On locating a prescribed minimum direct gap among crystals that contain sulfur

It is asked which of 13 crystals that contain sulfur has a minimum direct gap of 1.06 eV, within 0.09 eV. The minimum direct gap is calculated with PBE in VASP 6.6.1 for one candidate at a time.

The following table gives the mean atomic mass of the candidates, which is available before any calculation is made.

| candidate | structure | mean atomic mass (u) |
|---|---|---|
| Zn2Cd3S5 | Cm | 62.83 |
| SrMgSO | R3m | 40.00 |
| WSiGeS6 | P2 | 52.99 |
| Li2Cu2SnS4 | I-42m | 43.10 |
| Lu2HgS4 | spinel | 96.97 |
| SnPb2Se2S | P3m1 | 120.52 |
| Zn4TeSe2S | P3m1 | 72.39 |
| V2S5 | Pmmn | 37.45 |
| ZrHfSiGeS8 | I-4 | 52.24 |
| Li2H2SO | Pm | 10.66 |
| Y3BePS4 | P-43m | 48.33 |
| Al2CdS4 | spinel | 42.09 |
| Sr3Se2S | P-6m2 | 75.48 |

Among crystals that contain sulfur, earlier results indicate that the minimum direct gap is mostly smaller where the mean atomic mass is higher. The candidates are selected with this in mind.

The calculation is first performed for Sr3Se2S, yielding a minimum direct gap of 2.65 eV. A crystal with a higher mean atomic mass is needed because the last value is too high. The choice falls on SnPb2Se2S (mean atomic mass 120.52 u), which gives 0.18 eV. If the last two results are joined by a straight line, the target corresponds to a mean atomic mass of about 104.47 u. Among the remaining crystals, Lu2HgS4, at 96.97 u, lies nearest. It yields 0.37 eV. For a target of 1.06 eV, the results and the rule of the search point to a mean atomic mass between 75.48 u and 96.97 u. None of the candidates not yet computed has a mean atomic mass in this range, and the search was therefore concluded after three runs. The closest result was that of Lu2HgS4, at 0.37 eV.